For NaBr (rock salt), we look for the strain along [001] under uniaxial stress that brings the volume per atom to 25.785 Å³, within 0.040 Å³. The runs are done with r2SCAN+D3(BJ) in GPAW 26.7.0. Runs can only be done at -2, -1, 0, +1 and +2 %. Nothing in between is available.

The first run, at -1 %, gives 25.398 Å³. So far the result is too low. It is known that stretching a crystal usually gives it more volume. This points to 0 % as the next setting, and it gives 25.579 Å³. A straight line through the last two runs reaches the target at about +1.1 %. The nearest available setting is +1 %, which gives 25.764 Å³. This meets the tolerance, which ends the search after three runs.